For ZrTiGe2 (Pmma), the biaxial strain in the (001) plane is sought that brings the strain normal to the plane to 1.68 %, within 0.20 %, using PBE calculations in GPAW 26.7.0. The accessible settings are limited to -2, -1, +1 and +2 %.

The first run, at -1 %, gives 1.10 %. It is known that a crystal that is stretched in a plane usually gets thinner across it. The value so far is too low, so the search continues with -2 %, which yields 2.16 %. The search ends without a match. The neighbouring settings -2 % and -1 % give results on either side of 1.68 %, both outside the tolerance. -2 % comes closest, with 2.16 %. Linear interpolation puts the target at about -1.5 %.